The aim is to find the strain along [110] under uniaxial stress at which NiSi2 (fluorite) has a Fermi velocity of 6.638 ×10⁵ m/s, within 0.020 ×10⁵ m/s. The Fermi velocity is calculated with LDA in GPAW. The geometries were taken from an earlier relaxation with PBEsol. The available settings are limited to -3, -2, -1 and 0 %.

The first run, at 0 %, gives 6.776 ×10⁵ m/s.

With the extreme setting already giving too high a value, only settings in one direction are left to test. Next is −1 %, with a result of 6.689 ×10⁵ m/s.

From a linear estimate through the last two points, the target lies at about −1.6 %. The run at the nearest available setting, −2 %, gives 6.567 ×10⁵ m/s.

No setting meets the target. The target lies between the results for the neighbouring settings −2 % and −1 %, but neither is within the tolerance. The closest is −1 %, with 6.689 ×10⁵ m/s. Linear interpolation between the two results reaches 6.638 ×10⁵ m/s at about −1.4 %.

Below, the runs described in this section are listed in the order of execution.

```
strain (%)  mean Fermi velocity (×10⁵ m/s)
0                                    6.776
−1                                   6.689
−2                                   6.567
```